## Determination of the biaxial strain in its plane at which MgPbO2 (single layer) attains a prescribed mean nearest-neighbour distance

It is asked at which biaxial strain in its plane the mean nearest-neighbour distance of MgPbO2 (single layer) reaches 2.13 Å, within 0.01 Å. The question is answered by calculations with PBEsol in VASP. The settings open to calculation are restricted to -3, -1.5, 0, +1.5 and +3 %.

A value of 2.08 Å results from the first run, at 0 %. Because the current result is too low and stretching a crystal usually moves its atoms apart, the search proceeds to +1.5 %. The value found there is 2.10 Å. From a straight line through the two most recent results, the target is expected at about +3.7 %. At +3 %, the closest setting available, 2.13 Å is obtained. The tolerance is thereby met, and no further runs are needed.